**Search for a target minimum direct gap among crystals that contain phosphorus**

Among 12 crystals that contain phosphorus, we seek one with a minimum direct gap of 5.927 eV within 0.100 eV. The minimum direct gap is calculated for one candidate at a time with revTPSS in VASP. Prior to these calculations, all structures had been relaxed using PBE. Known values of mean atomic mass for the candidates are given below.

```
candidate  structure  mean atomic mass (u)
MgSnP2         I-42d                 51.24
B3SbP2            Cc                 36.02
AlPO4         P3_121                 20.33
Al2GaP2N        Imm2                 33.27
Al2AsP           R3m                 39.96
AlGaBP3       C222_1                 33.41
GaInP2        Pmn2_1                 61.62
GaInAsP          R3m                 72.61
KSn4P3O12        R3c                 39.94
Al3As2P         P3m1                 43.63
Ba3ZnP2Te     P4/mmm                 95.27
Al4Sb3P        P-43m                 63.02
```

Within crystals that contain phosphorus, a higher mean atomic mass has mostly been found together with a smaller minimum direct gap in previous results, and this observation informs which candidate is examined next. The first candidate is AlGaBP3, with a calculated minimum direct gap of 1.455 eV. With the result too low, AlPO4 is selected for its lower mean atomic mass (20.33 u). Its calculated value is 5.943 eV. This identifies the crystal sought, and no further candidates need to be examined.